Which of 9 crystals of three elements has a Debye temperature of 446.8 K, within 20.0 K? We answer this by calculating one candidate at a time with optPBE-vdW in VASP 6.6.1.

The following table gives, for each candidate, the volume per atom as found in earlier calculations.

```
candidate,volume per atom (Å³)
Ca3PbF8 (Pm-3m),14.951
Mg2TaN3 (C2/m),10.605
InCuO2 (R-3m),14.351
CuScO2 (R-3m),13.152
CaPb3F8 (Pm-3m),16.924
NaAlTe2 (I-42d),34.542
AlAuTe2 (I-42d),31.254
InNi2Au (P4/mmm),15.078
NbAlO4 (P2_12_12),10.446
```

Previous results for crystals of three elements suggest a rule we can use here: a larger volume per atom mostly comes with a lower Debye temperature. We pick candidates accordingly.

1. We start with Mg2TaN3 and obtain a Debye temperature of 659.1 K.
2. Since we are above the target, we move to a larger volume per atom. InNi2Au, at 15.078 Å³, gives 287.6 K.
3. Linear estimate from the last two points: a volume per atom of about 13.161 Å³. The closest remaining candidate is CuScO2, at 13.152 Å³, and it yields 454.0 K.

That meets the target of 446.8 K, so the search stops with this crystal.